The density across crystals that contain nitrogen: finding a match

We search 13 crystals that contain nitrogen for a density of 6.73 g/cm³, allowing a deviation of 0.10 g/cm³. The calculations, one candidate at a time, use PET-OMAD-S in UPET 0.3.1. To guide the choice, the table below lists the mean atomic mass of each candidate, which is already known.

| candidate | structure | mean atomic mass (u) |
|---|---|---|
| AlGa4N5 | R3m | 38 |
| Sc3In2N5 | C2/m | 43 |
| Ga2In5N7 | R3m | 58 |
| Cd2HgC3N6 | C2/m | 45 |
| AlGa3P2N2 | P3m1 | 41 |
| Nb4N5 | I4/m | 49 |
| Ga3BN4 | P-43m | 35 |
| Ni2NF | P-4m2 | 38 |
| LaYN2 | C2/m | 64 |
| Mg2SiGeN4 | P2_1 | 26 |
| Zr3TiN4 | Pmmm | 47 |
| Hf2Mo3N5 | R-3m | 71 |
| LiMgN | Pnma | 15 |

We can guide the search with a trend seen in earlier results for crystals that contain nitrogen: where the mean atomic mass is higher, the density is mostly higher as well. Our first choice is Hf2Mo3N5. Its density is 11.36 g/cm³. Too high. A crystal with a lower mean atomic mass should bring us closer, so we try Ni2NF with 38 u, which gives 6.27 g/cm³. A straight line through the last two results puts the target at a mean atomic mass of about 41 u. Of the candidates left, AlGa3P2N2 is closest, at 41 u. It gives 4.38 g/cm³. The rule of thumb fails for AlGa3P2N2, whose result lies further from the target than before. The mean atomic mass alone does not settle the matter, and we carry on. Because the value is below the target, we look for a higher mean atomic mass and take Ga2In5N7 (58 u). Its result is 6.71 g/cm³. This crystal is therefore the one we were looking for, and the search ends here.